## A search over biaxial strain in the (0001) plane for the wanted band gap of AlInAsP (P3m1)

The goal is a band gap of 1.148 eV for AlInAsP (P3m1), within 0.005 eV. We look for the biaxial strain in the (0001) plane that gives it. The runs use PBEsol in Quantum ESPRESSO. The catch is that runs exist for -0.75, 0, +0.75 and +1.5 % and for nothing in between.

The search begins at +1.5 %, which gives 1.063 eV.
At the extreme setting used first, the computed value is too low. The remaining settings lie on a single side, and 0 % is taken next. It gives 1.150 eV.
This is close enough to 1.148 eV. We are done, after two runs.